# Tuning the volume per atom of CdZnS2 (R3m) by strain along [0001] under uniaxial stress

For CdZnS2 (R3m), the volume per atom depends on the strain along [0001] under uniaxial stress. Using r2SCAN in GPAW 26.7.0, we search for the strain along [0001] under uniaxial stress that gives 22.07 Å³, within 0.01 Å³. Consider only -2.4, -1.6, -0.8 and 0 %, since runs at any other setting are not possible here.

Start with 0 %. The result is 22.27 Å³. With the value too high, the next setting is chosen on the side indicated by the fact that stretching a crystal usually gives it more volume. This is -0.8 %, and the result is 22.20 Å³. A linear estimate based on the last two runs gives about -2.29 %. At -2.4 %, the nearest available setting, the result is 22.06 Å³. This lies within the tolerance, and the search ends.